Tuning the mean nearest-neighbour distance of FeCo2Pt (P2/m) by shear strain between [010] and [100]

The task is to find the shear strain between [010] and [100] at which FeCo2Pt (P2/m) has a mean nearest-neighbour distance of 2.564 Å, to within 0.002 Å. The calculations use CHGNet 0.3.0 in the chgnet package. The choice of settings is limited to 0, +1.12, +2.25 and +3.38 %.

We start at +3.38 % and obtain 2.539 Å.

The first result, taken at an end of the range, was too low. This leaves only one direction open. Running with +2.25 % gives 2.552 Å.

The linear estimate from the last two runs is about +1.2 %. We use the closest setting, +1.12 %, and get 2.564 Å.

The result lies within the tolerance, and the target of 2.564 Å is met after three runs.